Here the aim is to find, among 12 sulfur vacancies, one with a defect formation energy of 3.274 eV, within 0.090 eV. The calculations use PBE+D3(BJ) in the unnamed code and cover one candidate at a time. Below, the maximum shift of a host atom of each candidate is given. All values stem from earlier calculations.

```
candidate  crystal structure                                                                                 defect  max. shift of a host atom (Å)
TiReMo2S8               Pmm2                                    S vacancy (next to 1 Mo and 2 Ti), cell of 23 atoms                          0.328
Mo4Te3S5                P3m1                                              S vacancy (site 4 of 5), cell of 35 atoms                          0.104
W3MoSeS7                P3m1                                              S vacancy (site 4 of 7), cell of 47 atoms                          0.051
GeSeS                  P-3m1                                                            S vacancy, cell of 53 atoms                          0.265
Ga3InS4                 P3m1                                              S vacancy (site 3 of 4), cell of 31 atoms                          0.164
V2TeSeS2                P3m1                                              S vacancy (site 3 of 4), cell of 35 atoms                          2.443
Pt2SnS6                P-3m1                                              S vacancy (site 3 of 3), cell of 35 atoms                          0.086
Sn2SeS3                   Cm    S vacancy (site 1 of 3), +0.75% biaxial strain in the (100) plane, cell of 35 atoms                          0.783
Nb2SeS3                 P3m1                                              S vacancy (site 4 of 6), cell of 35 atoms                          0.559
WMoS4                  P-6m2  S vacancy (next to 3 Mo), +2.25% biaxial strain in the (0001) plane, cell of 23 atoms                          0.048
W3MoS8                  Imm2                                              S vacancy (site 1 of 4), cell of 23 atoms                          0.051
GaTlSeS                 P3m1                                             S vacancy (next to 3 Tl), cell of 31 atoms                          1.025
```

Earlier work on sulfur vacancies gives a rule. A larger maximum shift of a host atom mostly means a lower defect formation energy. The search follows this rule.

First, the S vacancy in Mo4Te3S5 is calculated. The result is 3.614 eV. This is too high. So the next candidate should have a larger maximum shift of a host atom. It is the S vacancy in TiReMo2S8, with a maximum shift of a host atom of 0.328 Å. It gives 2.574 eV. By a linear estimate, the target needs a maximum shift of a host atom of about 0.177 Å. Among the remaining crystals, the S vacancy in Ga3InS4 is closest (0.164 Å). It gives 3.245 eV. The value is close enough to 3.274 eV. This crystal is therefore the answer.